Searching among crystals that contain molybdenum for a wanted mean nearest-neighbour distance

In this part I wanted to find out which of 11 crystals that contain molybdenum has a mean nearest-neighbour distance of 2.411 Å, within 0.008 Å. I calculated the mean nearest-neighbour distance for one candidate at a time with rev-vdW-DF2 in VASP. I started from the known mean atomic mass of the candidates, listed below.

\begin{tabular}{lr}
\hline
candidate & mean atomic mass (u) \\
\hline
Mo2Te3S (Pmc2\_1) & 101 \\
PtMoS4 (P2/m) & 70 \\
PtMoTe4 (P-6m2) & 134 \\
WMo3Se7S (P3m1) & 88 \\
TaW2MoS8 (Pmm2) & 75 \\
HfMoN2 (P-3m1) & 76 \\
W2MoS6 (Cm) & 73 \\
ReMoTeSe3 (P3m1) & 108 \\
VMoS4 (C2/m) & 46 \\
WMo2Se6 (Cm) & 94 \\
Ti2VMoSe8 (P2/m) & 73 \\
\hline
\end{tabular}

I chose the next candidate based on earlier results for crystals that contain molybdenum, where a higher mean atomic mass usually comes with a larger mean nearest-neighbour distance.

I began the search with Mo2Te3S and obtained 2.571 Å.

To bring the result down, I went to Ti2VMoSe8, which has a lower mean atomic mass (73 u). Its result was 2.529 Å.

Because the result was too high, I looked for a lower mean atomic mass and chose VMoS4 at 46 u. I got 2.361 Å.

This was too low, so I chose a crystal with a higher mean atomic mass next: PtMoS4, whose mean atomic mass is 70 u. It gave 2.415 Å.

That meets the target of 2.411 Å within the tolerance, so this is the crystal I wanted, found after four runs.